This search looks among 13 crystals of space group Imm2 for a maximum zone-centre phonon frequency without LO shift of 326 cm⁻¹, within 10 cm⁻¹, calculating one candidate at a time with PBE in VASP 6.6.1. For the candidates, earlier calculations provide the mean nearest-neighbour distance listed here.

```
candidate    mean nearest-neighbour distance (Å)
Ga5Sb2As2P                                2.4874
VNiPt                                     2.6067
Al3As2P                                   2.4189
In3As2P                                   2.6170
Zn3Se2S                                   2.4021
Ga4InSb2As3                               2.5737
ScAlInN3                                  2.1406
Zn2BeTeS2                                 2.3281
TaNbN2                                    2.2347
GaIn2Sb2As                                2.6576
TiMoN2                                    2.1589
Ga3As2P                                   2.4210
LaLuAl2O6                                 1.9894
```

The choice is guided by earlier results for crystals of space group Imm2: those with a larger mean nearest-neighbour distance mostly have a lower maximum zone-centre phonon frequency without LO shift.

The search begins with GaIn2Sb2As, which gives 210 cm⁻¹.

Too low. Next comes Ga5Sb2As2P, whose mean nearest-neighbour distance is smaller at 2.4874 Å, and it gives 324 cm⁻¹.

Here the result falls within the tolerance, identifying this crystal as the one looked for.